The aim was a volume per atom of 15.67 Å³ for Pd3Sn (Cu3Au type), to within 0.02 Å³, by adjusting the biaxial strain in the (001) plane. The calculations used HSE06 in the unnamed plane-wave code. Calculations can only be run at the following settings: -3, -2, -1 and 0 %.

At 0 %, the calculation gives 16.01 Å³. Because stretching a crystal usually gives it more volume, and the current value is too high, the appropriate next step is −2 %. The run there gives 15.68 Å³. With the result inside the tolerance, the search stops at this point.